Search among crystals of four elements for a crystal with a set minimum direct gap

The question addressed is which of 15 crystals of four elements has a minimum direct gap of 1.486 eV, within 0.100 eV. The minimum direct gap is calculated one candidate at a time with r2SCAN in VASP. Prior to these calculations, all structures were relaxed with PBE.

Known values of the mean atomic mass are available for every candidate, as listed here.

```
candidate   structure  mean atomic mass (u)
ScNbSi2O8       I-4m2                 26.84
La2YScO6           Pm                 50.77
Na2TaNbO6         R-3                 41.58
GaInBN3          P3m1                 39.56
Y2Al3BN6         P3m1                 29.47
HfTi2Pb3O9       P4mm                 69.32
Cd5HgSe4S2       P3m1                 95.22
RbNaSn2I6      P4/mmm                110.73
Cs2InAgCl6      Fm-3m                 70.12
ZrHf2TiO8          P2                 52.01
ScTaPd2Si2        R3m                 82.49
ScTaPd2Sn2        R3m                112.69
BaZrAg2Te4       Cmm2                119.34
SrTi2PbO6       Fm-3m                 48.65
LaTiSbO6         P312                 44.95
```

Earlier results for crystals of four elements show that those with a higher mean atomic mass mostly have a smaller minimum direct gap. This trend is used to guide the choice of candidates. A first calculation was made for ScTaPd2Sn2, giving 1.240 eV. Since the result was too low, RbNaSn2I6 was chosen next for its lower mean atomic mass of 110.73 u. A value of 0.567 eV was obtained. Contrary to the rule of thumb, RbNaSn2I6 gave a value further from the target, which shows that the mean atomic mass does not decide the matter alone. The search was then continued. To bring the result up, a candidate with a lower mean atomic mass is needed. The next calculation is for Cd5HgSe4S2, with a mean atomic mass of 95.22 u, and gives 0.633 eV. The value is too low. The search moves to a lower mean atomic mass. For Cs2InAgCl6, with 70.12 u, the result is 1.556 eV. The target of 1.486 eV is met by this crystal, so the search is ended here.